Which of 14 crystals that contain silicon reaches a bulk modulus of 85 GPa, within 6 GPa? To answer this, I computed the bulk modulus of one candidate at a time with PET-OMAD-S in UPET 0.3.1. Table 1 lists the volume per atom of each candidate, taken from earlier calculations.

```
candidate         volume per atom (Å³)
Si8Ge3C (Cm)                    19.719
Cu2SiO3 (Cmc2_1)                11.823
CaAl2SiPb (P3m1)                23.646
Si4SnC5 (R3m)                   11.406
Si5GeSn2 (Pmm2)                 23.524
Si6GeC7 (R3m)                   10.565
Si8GeSn3 (Cm)                   23.414
Si2Ge3SnC6 (Cm)                 11.997
Si3GeO8 (Pmmm)                   8.247
Si3Ge3N8 (Cc)                   11.413
HfSiC2 (Cm)                     12.713
SiPb9 (R3m)                     38.980
Si9Sn (I-4)                     21.176
V2WMoSi8 (Cmm2)                 12.941
```

Among crystals that contain silicon, a larger volume per atom has in earlier calculations mostly gone together with a lower bulk modulus, and I relied on this to choose the next candidate. I started the search with Si2Ge3SnC6, whose bulk modulus came out as 178 GPa. This is too high, so I turned to a crystal with a larger volume per atom: Si9Sn, whose volume per atom is 21.176 Å³. It gave 81 GPa. This crystal is therefore the one I was looking for.